## Which of the crystals that contain mercury has the wanted Young's modulus

Among 13 crystals that contain mercury, we look for one with a Young's modulus of 34.9 GPa, to within 0.8 GPa. Each candidate is calculated in turn with PET-MAD-S 1.6, using UPET.

For each candidate the volume per atom is known from earlier calculations, and the values are as follows.

```json
[
  {"candidate": "ZnHgS2", "structure": "Pmn2_1", "volume per atom (Å³)": 22.6},
  {"candidate": "MgHg4S5", "structure": "I-4", "volume per atom (Å³)": 25.4},
  {"candidate": "Mg3Hg2S5", "structure": "I-4m2", "volume per atom (Å³)": 24.0},
  {"candidate": "Cd4HgTe4Se", "structure": "P1", "volume per atom (Å³)": 34.0},
  {"candidate": "ZnHg4Se5", "structure": "R3m", "volume per atom (Å³)": 28.3},
  {"candidate": "ZnCd2HgSe4", "structure": "Pc", "volume per atom (Å³)": 27.4},
  {"candidate": "MgCdHgS3", "structure": "P3m1", "volume per atom (Å³)": 24.7},
  {"candidate": "BeHgS2", "structure": "P4/mmm", "volume per atom (Å³)": 17.5},
  {"candidate": "Hg2Sn2Te3Se", "structure": "C2/m", "volume per atom (Å³)": 29.2},
  {"candidate": "Hg4TeS3", "structure": "P3m1", "volume per atom (Å³)": 28.3},
  {"candidate": "ZnCdHgTe3", "structure": "P1", "volume per atom (Å³)": 32.9},
  {"candidate": "Cu2HgGeTe4", "structure": "Ama2", "volume per atom (Å³)": 29.0},
  {"candidate": "Zn2CdHgS4", "structure": "P3m1", "volume per atom (Å³)": 22.5}
]
```

In earlier results for crystals that contain mercury, the volume per atom and the Young's modulus mostly move in opposite directions: a larger volume per atom tends to come with a lower Young's modulus. This informs which candidate we take.

First we calculate MgCdHgS3 and obtain 42.9 GPa.

The result exceeds the target. Next comes ZnCd2HgSe4, with a larger volume per atom of 27.4 Å³, and it gives 46.0 GPa.

The result for ZnCd2HgSe4 moved away from the target, against the rule of thumb, so the volume per atom is not all that counts. We continue with the search. Since the value is too high, we pick a candidate with a larger volume per atom. That is Hg2Sn2Te3Se, at 29.2 Å³, which yields 42.8 GPa.

If we draw a straight line through the last two results, the target falls at a volume per atom of roughly 33.6 Å³. The closest candidate left is Cd4HgTe4Se, at 34.0 Å³, which yields 34.8 GPa.

This is the crystal we were looking for, and the search ends here.